## Finding the biaxial strain in the (0001) plane that gives CaSnBi2O6 (R-3) a chosen in-plane stress

At which biaxial strain in the (0001) plane does CaSnBi2O6 (R-3) reach an in-plane stress of 3.191 GPa, within 0.300 GPa? We answer this with PBE+D3(BJ) calculations in SIESTA 5.4.2. The available settings are -1.5, -0.75, +0.75 and +1.5 %, and runs are limited to these.

A first run at −0.75 % returns −1.691 GPa. So far the result is too low. Given that more stretching needs more tensile stress, +0.75 % is the natural next step, and it gives 1.593 GPa. From a straight line through the two latest results, the target should lie near +1.48 %. The closest setting, +1.5 %, gives 3.098 GPa. This lies within the tolerance of the target, so the search ends after three runs.